### Worked exercise: searching crystals with the rutile structure for a given Debye temperature

The task is to find, among 10 crystals with the rutile structure, a crystal with a Debye temperature of 1165 K, within 20 K. The Debye temperature is computed for one candidate after another, using PBEsol in the unnamed plane-wave code.

Earlier calculations give the volume per atom of each candidate. The table below lists these values.

```
candidate	volume per atom (Å³)
NbO2	11.655
TiO2	10.326
ZnF2	11.604
GeO2	9.425
MnF2	12.850
NiF2	10.877
SiO2	7.855
CoF2	11.324
FeF2	11.842
Ti2N	12.029
```

For crystals with the rutile structure, earlier results link the volume per atom to the Debye temperature. A larger volume per atom mostly comes with a lower Debye temperature. The search follows this trend.

We start with FeF2. The calculation gives 405 K.

The result falls short of the target. The next candidate should have a smaller volume per atom. We take SiO2, whose volume per atom is 7.855 Å³, and obtain 1164 K.

The tolerance is met. We have found the crystal after two runs.